To find the strain along a shortest lattice vector under uniaxial stress that gives WMoSe2S2 (single layer) a minimum direct gap of 1.553 eV (within 0.005 eV), I ran GPAW with r2SCAN at several settings. Keep in mind that the settings are limited to 0, +0.8, +1.6 and +3.2 %.

I started at +0.8 %. That gave 1.575 eV. That is too high. One run doesn't tell which way to go, so I ran a second one at 0 %. It gave 1.597 eV.

From the last two runs, a linear estimate gives roughly +1.60 %. So I ran +1.6 %, the nearest setting. That gave 1.551 eV. This lies within the tolerance of the target. The search took three runs.